The task is to find the biaxial strain in the (001) plane at which the density of states near the Fermi level of TaV2 (cubic Laves) reaches 1.194 states/eV per atom, within 0.005 states/eV per atom. LDA calculations in VASP 6.6.1 provide the answer. We can run calculations only at 0, +1, +2 and +3 %.

Starting at 0 %, the result is 1.248 states/eV per atom.

The search opens at the extreme end of the range, and the result there is too high. That leaves settings on one side only. We run +1 % next and obtain 1.236 states/eV per atom.

Progress is in the right direction but insufficient, so we push on to +2 %. This gives 1.194 states/eV per atom.

The result lies within the tolerance, which ends the search after three runs.

The following table collects all runs from this study in the order they were carried out.

```
strain (%)  DOS within 0.2 eV of the Fermi level (states/eV per atom)
0                                                               1.248
1                                                               1.236
2                                                               1.194
```